Here we look for a crystal with a maximum zone-centre phonon frequency without LO shift of 304.8 cm⁻¹, within 10.0 cm⁻¹, among 11 crystals of space group I-4. One candidate at a time is calculated with HSE06 using the unnamed code. From earlier calculations we already know the mean nearest-neighbour distance of each candidate. The table lists them.

```
candidate   mean nearest-neighbour distance (Å)
LiAl2AgSe4                               2.4518
Zn2SiSnP4                                2.3250
GaInCu2S4                                2.3300
AlCu2BS4                                 2.0744
AlGaCu2S4                                2.2842
AlGaCu2Te4                               2.6092
SiSnPb2P4                                2.4516
In2CuAgS4                                2.4130
AlGaCu2Se4                               2.4166
NaGa2AgTe4                               2.7056
LiAgB2Se4                                2.2069
```

For crystals of space group I-4, earlier results show a common pattern: when the mean nearest-neighbour distance is larger, the maximum zone-centre phonon frequency without LO shift is mostly lower. Let's use that to pick candidates.

1. First on the list is LiAgB2Se4, which gives a maximum zone-centre phonon frequency without LO shift of 615.3 cm⁻¹.
2. Because the result is too high, we choose AlGaCu2Te4, whose mean nearest-neighbour distance of 2.6092 Å is larger. Its result is 309.0 cm⁻¹.

This is the crystal we were looking for, so the search is finished.